At which biaxial strain in the (001) plane does Si7Ge (P-4m2) reach a mean nearest-neighbour distance of 2.349 Å, within 0.001 Å? We settle this with PBE calculations done in GPAW 26.7.0. The calculations can be done at -3, -2, -1 and 0 % and at no other settings.

The first run, at 0 %, gives 2.380 Å.
Our current value was too high. Physics helps here: stretching a crystal usually moves its atoms apart. That fixes the side of the next setting, −2 %, and the run there gave 2.360 Å.
A straight line through the last two runs reaches the target at about −3.1 %. The nearest setting available is −3 %, and it gives 2.350 Å.
The value is within the tolerance, and we stopped the search at this point, after three runs in total.